Objective: the biaxial strain in the (001) plane at which PdPb2 (I4/mcm) has a density of 12.042 g/cm³, to within 0.010 g/cm³. Method: r2SCAN as implemented in VASP 6.6.1. Calculations are available only at the following settings: -1, -0.5, 0, +0.5 and +1 %.

The search starts at −1 %, giving 12.277 g/cm³. It is known that stretching a crystal usually lowers its density. As the value so far is too high, the search moves to 0 %, which gives 12.162 g/cm³. A linear fit to the two most recent results places the target near +1.04 %. At +1 %, the nearest setting available, the result is 12.038 g/cm³. This lies within the tolerance, and the search ends.